Here is the search for a maximum zone-centre phonon frequency without LO shift of 383.80 cm⁻¹, within 20.00 cm⁻¹, among 12 crystals that contain aluminium. The maximum zone-centre phonon frequency without LO shift was calculated for one candidate at a time, with CHGNet 0.3.0+D3(BJ) in the chgnet package. Here are the volumes per atom of the candidates, as known from previous calculations:

<table>
<tr><th>candidate</th><th>structure</th><th>volume per atom (Å³)</th></tr>
<tr><td>Sc3Al3WO12</td><td>R3</td><td>10.35</td></tr>
<tr><td>AlInP2</td><td>R3m</td><td>22.29</td></tr>
<tr><td>LiAlO2</td><td>R-3m</td><td>8.03</td></tr>
<tr><td>Al4Te2SeS</td><td>P3m1</td><td>25.30</td></tr>
<tr><td>ScAl2N3</td><td>P3m1</td><td>11.64</td></tr>
<tr><td>AlInAs2</td><td>R3m</td><td>25.10</td></tr>
<tr><td>Al2GaAsP2</td><td>Imm2</td><td>20.86</td></tr>
<tr><td>Sc2AlN3</td><td>P-3m1</td><td>10.15</td></tr>
<tr><td>Al4SbAsP2</td><td>Pmm2</td><td>22.35</td></tr>
<tr><td>InAlN2</td><td>P3m1</td><td>12.99</td></tr>
<tr><td>GaAlSb2</td><td>R3m</td><td>28.50</td></tr>
<tr><td>Sc2AlN3</td><td>Immm</td><td>10.16</td></tr>
</table>

Earlier results for crystals that contain aluminium show that those with a larger volume per atom mostly have a lower maximum zone-centre phonon frequency without LO shift, and I used that to guide the choice.

For AlInAs2, the first candidate, the maximum zone-centre phonon frequency without LO shift came out as 236.83 cm⁻¹. Since the result is below the target, I picked Al2GaAsP2, whose volume per atom is smaller, at 20.86 Å³. It came out at 363.89 cm⁻¹. This crystal fits the target, so no further candidates needed checking.